The search concerned CdH6C2 (P2_1/c): at which pressure would its lattice parameter c be 7.1673 Å, within 0.0500 Å? It was carried out with rVV10 in the unnamed plane-wave code. Only the settings 0, 2, 4 and 6 GPa were open to calculation.

At 0 GPa, the first calculation yielded 7.6786 Å. So far the result had been too high. It is known that pressure usually shortens the lattice parameters. The search therefore moved to 4 GPa, and this gave 6.8764 Å. A linear estimate from the last two runs placed the target near 2.5 GPa. The run was made at the nearest available setting, 2 GPa, and gave 7.1328 Å. The result was therefore close enough to the target of 7.1673 Å, and no further runs were made.